The question addressed is at which pressure the mean nearest-neighbour distance of Na2Te (antifluorite) reaches 3.072 Å, within 0.010 Å. This is answered by PBEsol calculations in VASP. For this question, results can be obtained at 0, 1.5, 3, 4.5 and 6 GPa only.

A first run was made at 0 GPa, giving 3.134 Å.

The result so far is too high. Given that pressure usually brings the atoms closer together, the appropriate next setting is 1.5 GPa, and the value obtained with it is 3.068 Å.

The value is accepted, since it falls within the tolerance of the target. The search ends after two runs.

From interpolation between the runs, exactly 3.072 Å is estimated to occur at about 1.41 GPa.